Finding the biaxial strain in the (0001) plane that gives GeO2 (P3_121) a chosen minimum optical phonon frequency

At which biaxial strain in the (0001) plane does the minimum optical phonon frequency of GeO2 (P3_121) reach 115.8 cm⁻¹ within 1.0 cm⁻¹? Determined by calculations with r2SCAN in the unnamed code. The available settings are limited to -3, -1.5, 0, +1.5 and +3 %.

At 0 % the value is 121.3 cm⁻¹. Too high. One run does not show which way to go, so a second run at +1.5 %: 115.7 cm⁻¹.

That matches 115.8 cm⁻¹ within tolerance, and the search stops here, after two runs. Interpolating between runs gives about +1.47 % for exactly 115.8 cm⁻¹.